**Which biaxial strain in the (001) plane gives W3Si5Ge (Cm) the density we want**

The question here is at which biaxial strain in the (001) plane the density of W3Si5Ge (Cm) reaches 9.98 g/cm³, within 0.03 g/cm³. We answer it with PET-OMAD-S calculations in UPET 0.3.1. Only a fixed set of settings is available for runs, namely 0, +1.2, +2.4 and +3.6 %.

The first result, at +1.2 %, is 10.17 g/cm³. Running +3.6 % next gives 9.83 g/cm³. The choice of side comes from the fact that stretching a crystal usually lowers its density, and the value before it was too high. The last two runs, joined by a straight line, point to about +2.5 %. So we take +2.4 %, the closest available setting, which gives 10.00 g/cm³. This falls inside the tolerance, so the search is finished.